**Which of the crystals of space group P4/nmm that contain nitrogen has the density I am after**

Using PBE in Quantum ESPRESSO, I compute the density of one candidate after another among 14 crystals of space group P4/nmm that contain nitrogen until one is at 5.7 g/cm³ to within 0.3 g/cm³. The table below gives the mean atomic mass of each candidate, which I already had.

\begin{tabular}{lr}
\hline
candidate & mean atomic mass (u) \\
\hline
NbAlN & 44.63 \\
LuN & 94.49 \\
CrWN & 83.28 \\
HfMoN2 & 75.61 \\
GaInN2 & 53.14 \\
NbCrN & 52.97 \\
VAlN & 30.64 \\
YInN2 & 57.94 \\
Ta2CN & 96.98 \\
AlMoN & 45.65 \\
AlRuN & 47.35 \\
RuWN & 99.64 \\
Nb2CN & 52.96 \\
ScInN2 & 46.95 \\
\hline
\end{tabular}

From what I have seen before for crystals of space group P4/nmm that contain nitrogen, the mean atomic mass and the density tend to rise together. I pick candidates on that basis.

I started with ScInN2 and got 6.4 g/cm³. To bring the value down I chose NbAlN, whose mean atomic mass of 44.63 u is lower. Its result is 5.6 g/cm³. That matches 5.7 g/cm³ within tolerance, so I have my crystal.